We look among 12 crystals of space group P-3m1 for one with an elastic constant C13 of 72.51 GPa, within 6.00 GPa. The elastic constant C13 is calculated for one candidate at a time, with PET-MAD-S 1.6 in UPET 0.3.1.

Known values of volume per atom from earlier calculations:

```
candidate    volume per atom (Å³)
InAu3Pd4                    19.39
BaSrMg4P4                   24.16
HfTa2N3                     10.99
Ag3Bi2AsSe6                 23.73
K2AgI3                      38.02
BaSrMg4Sb4                  31.37
W2MoO9                      13.65
Ga2InN3                     10.45
AgAuPd6Sn4                  17.41
Ba2NbSbSe6                  29.71
AlCu2Ru                     12.89
BaSrMg4As4                  26.05
```

Earlier results for crystals of space group P-3m1 show that a larger volume per atom mostly goes with a lower elastic constant C13. This guides the choice.

The first candidate is HfTa2N3. Its elastic constant C13 comes out at 209.33 GPa. Too high, so a crystal with a larger volume per atom is tried: Ba2NbSbSe6, at 29.71 Å³, which gives 8.04 GPa. A straight line gives about 23.71 Å³ for the volume per atom. Among the remaining crystals, Ag3Bi2AsSe6 (23.73 Å³) is nearest. The result is 47.20 GPa. The last two results suggest, by a linear estimate, a volume per atom of about 19.86 Å³. InAu3Pd4 is closest among those left, at 19.39 Å³. It yields 101.27 GPa. The search ended without a match. The results so far and the search rule place the wanted volume per atom between 19.39 Å³ and 23.73 Å³. No untried candidate falls in that range. The closest result was that of Ag3Bi2AsSe6, at 47.20 GPa.